## AlSb (zinc blende): search over pressure for a target maximum zone-centre phonon frequency without LO shift

Calculations with r2SCAN in VASP were used to find the pressure that brought the maximum zone-centre phonon frequency without LO shift of AlSb (zinc blende) to 321.0 cm⁻¹, within 2.0 cm⁻¹. Only the settings 0, 1.5, 3 and 4.5 GPa were available for runs.

The first run, at 0 GPa, gave 315.1 cm⁻¹.

The first run had used a setting at one end of the range, and its result was too low. Only settings on one side were left, so 1.5 GPa came next. It gave 324.5 cm⁻¹.

The search stopped without success. Runs at the neighbouring settings 0 GPa and 1.5 GPa fell on either side of the target, 321.0 cm⁻¹, both outside the tolerance. 1.5 GPa was the closer, with 324.5 cm⁻¹. By linear interpolation the target corresponded to about 0.9 GPa.